Finding the pressure at which TiNbRu2 (Heusler) reaches a target density

Calculations with SevenNet-0 in SevenNet are used to find the pressure at which the density of TiNbRu2 (Heusler) equals 9.20 g/cm³ to within 0.03 g/cm³. Only the settings 0, 5, 10 and 15 GPa were available for the runs.

First, 15 GPa is tried, giving 9.80 g/cm³.
It is known that pressure raises the density. With the present value too high, the next run therefore uses 10 GPa, which yields 9.62 g/cm³.
Drawing a straight line through the last two results puts the target at about −1.7 GPa, so the next run is at 0 GPa, the nearest setting available. It gives 9.22 g/cm³.
Since this result is close enough to the target of 9.20 g/cm³, the search ends.